## Screening crystals of four elements for a given mean nearest-neighbour distance

The task is to find, among 11 crystals of four elements, one whose mean nearest-neighbour distance is 2.12 Å to within 0.02 Å. Each candidate is calculated in turn with PET-OMat-S in UPET.

For every candidate we already know the mean atomic mass, as the following table shows.

```
candidate    structure  mean atomic mass (u)
Pd2Sb2PBr         P2_1                 94.54
Ti2MoCN2          I4mm                 38.62
Mn5Fe5Si2B4         Cm                 40.83
V2WCN2            Amm2                 54.29
TaNbSb2As2          Cm                111.20
LiMnBe3Au3          R3                 84.98
GaSb2AsP2           Cm                 75.02
Ba2CrCuF8         Fmmm                 45.18
CoNiPBr           P3m1                 57.13
Cd3CoNi3Ag        P4mm                 85.01
Zr2TiVSi4         Pmm2                 49.20
```

For crystals of four elements, earlier results give a useful rule: the mean atomic mass and the mean nearest-neighbour distance mostly rise together, so a higher mean atomic mass points to a larger mean nearest-neighbour distance. We let this guide the search.

Our first calculation is for GaSb2AsP2, with a result of 2.51 Å. The result is above the target, so the next candidate should have a lower mean atomic mass. We take Mn5Fe5Si2B4, whose mean atomic mass is 40.83 u, and get 2.11 Å. So this crystal fits the target within the tolerance, and we stop here.